**Finding a crystal of the right minimum direct gap among crystals that contain magnesium**

Among 12 crystals that contain magnesium, we look for one whose minimum direct gap is 6.669 eV, allowing 0.100 eV. Each candidate's minimum direct gap is calculated in turn using PBEsol in GPAW. Earlier calculations provide the formation energy for each of the candidates, which we collect in the table below.

```
candidate,structure,formation energy (eV/atom)
MgCdCu4Si2Se8,Pm,-0.44
LuMgNO,P4/mmm,-2.22
CaMgS2,P4/mmm,-1.79
Mg3Hg3Se2S4,Cm,-0.73
Sr2Mg3As2O2,I4/mmm,-1.71
Mg2TiSnO6,R3,-2.57
NaMgF3,Cmcm,-3.20
MgZn2O3,Immm,-1.84
Rb2Mg2SbP,P4mm,-0.59
MgZnGe2O4,P3m1,-1.33
MgPb2Se2S,Immm,-0.75
Mg3SeS2,P31m,-1.36
```

Earlier results for crystals that contain magnesium show that those with a higher formation energy mostly have a smaller minimum direct gap, and we use this to guide the choice of the next candidate.

1. LuMgNO is calculated first, and its minimum direct gap is 0.750 eV.
2. The result is too low, so we pick NaMgF3, which has a lower formation energy of -3.20 eV/atom. Its calculation gives 6.699 eV.

We have therefore found the crystal in question and can stop here.